### BiSbTe3 (R3m): adjusting the pressure to reach a set change in volume per atom

Suppose we need BiSbTe3 (R3m) with a change in volume per atom of -6.24 %, within 0.50 %. Which pressure achieves this? Calculations with PBEsol in VASP 6.6.1 will tell. Calculations are available only at the following settings: 2, 4, 6 and 8 GPa.

To start, we try 8 GPa, which gives -12.30 %. Our first choice was an extreme setting, and it produced a value that is too low. Only one side of the range is left to search. Running 6 GPa gives -8.40 %. From a linear estimate based on the last two results, the target lies near 4.9 GPa. At 4 GPa, the closest setting, the result is -5.95 %. With this result inside the tolerance, the search ends after three runs.